### Finding a target band gap among crystals that contain fluorine

The task is to find, among 10 crystals that contain fluorine, one with a band gap of 8.7 eV, to within 0.2 eV. Each candidate is calculated separately with r2SCAN+rVV10 in the unnamed plane-wave code.

The following table gives the known mean atomic mass of every candidate.

| candidate | structure | mean atomic mass (u) |
|---|---|---|
| CdF2 | P6_3mc | 50.14 |
| CsPbF3 | cubic perovskite | 79.42 |
| BaF2 | Pnma | 58.44 |
| NaF | CsCl type | 20.99 |
| ZnF2 | rutile | 34.46 |
| InF3 | R-3c | 42.95 |
| MgF2 | Pa-3 | 20.77 |
| KF | Pm-3m | 29.05 |
| CuF2 | CdCl2 type | 33.85 |
| SiF4 | I-43m | 20.82 |

To choose among the candidates, we use what earlier results for crystals that contain fluorine show: a higher mean atomic mass mostly comes with a smaller band gap.

The first candidate is ZnF2, with a band gap of 4.2 eV. The value is too low. A lower mean atomic mass should help, so SiF4 (20.82 u) is next. Its result is 8.8 eV. The search ends with this crystal, after two runs.